This entry records the search for the thickness of a film with (0001) faces at which the mean nearest-neighbour distance of Zr3CN (R-3) reaches 2.2305 Å, within 0.0050 Å. Each run is a PET-OMat-S calculation performed in UPET. Calculations are available only at the following settings: 5.3, 10.5, 15.8 and 21.1 Å.

The first run, at 10.5 Å, gives 2.2102 Å.
As the result falls short of the target and the direction of change is not yet known, a further run follows at 5.3 Å, giving 2.1382 Å.
The direction of the last step was wrong. A run on the opposite side, at 15.8 Å, gives 2.2313 Å.
This lies within the tolerance around the target of 2.2305 Å, and the search ends after three runs.

A complete list of the runs, arranged in the order in which they were made, is given in the table below.

```
thickness (Å)	mean nearest-neighbour distance (Å)
10.5	2.2102
5.3	2.1382
15.8	2.2313
```